We look for a crystal with a mean nearest-neighbour distance of 2.87 Å, allowing 0.05 Å. There are 13 candidates, all crystals of two elements. The calculations use r2SCAN in VASP, one candidate at a time.

The table below gives the known mean atomic mass of each candidate.

```
candidate          mean atomic mass (u)
LuAg (CsCl type)                 141.42
GeSn (R-3m)                       95.67
Tl3Au (Pm-3n)                    202.53
Cu3W4 (P6/mmm)                   132.29
SiC2 (Imm2)                       17.37
VAu3 (Cu3Au type)                160.46
NdO (rock salt)                   80.12
Cu3S2 (P4mm)                      50.95
MgTl (CsCl type)                 114.34
EuTe (rock salt)                 139.78
Ga3Ir (P4_2/mnm)                 100.35
Al2Ru (P-3m1)                     51.68
SrO2 (I4/mmm)                     39.87
```

Earlier results for crystals of two elements help here. In these, the mean nearest-neighbour distance is mostly larger when the mean atomic mass is higher.

We begin with Tl3Au and get 3.09 Å. Too high. Next is VAu3, whose mean atomic mass is lower (160.46 u). The result is 2.89 Å. This is the crystal we were looking for.